We are looking among 8 films that contain selenium for one with an ionisation energy of 6.5 eV, to within 0.1 eV. Each candidate is calculated separately with HSE06@PBE in GPAW. The crystal structures were relaxed beforehand with PBE, not with the method used for these values.

The following table collects the band gap of the candidates from earlier calculations.

```
candidate         crystal structure    film  band gap (eV)
BeCd2Se2S(010)                 Imm2  18.4 Å          2.047
Cd3Te2Se(11-20)                P3m1   6.9 Å          2.075
In2Se3(100)                    Imm2   4.2 Å          2.647
ZnCd3Te2Se2(010)                 Cm   6.6 Å          2.185
K2Au2GeSe4(001)                Fddd  11.8 Å          2.334
Pb5SeS4(100)                   C2/m   6.2 Å          1.313
PbSeO3(001)                  P2_1/m  12.8 Å          4.452
ZnCd2Se2S(010)                   Cm   8.4 Å          2.428
```

A useful guide for films that contain selenium: in earlier results, a larger band gap mostly came with a higher ionisation energy. We choose candidates with this in mind. The first candidate is K2Au2GeSe4(001). Its ionisation energy comes out as 5.5 eV. Too low. The next candidate is PbSeO3(001), with a larger band gap of 4.452 eV, and it gives 6.8 eV. That is too high, so next we take a crystal with a smaller band gap: In2Se3(100), whose band gap is 2.647 eV. It gives 6.5 eV. That meets the target of 6.5 eV within the tolerance, and the search stops here.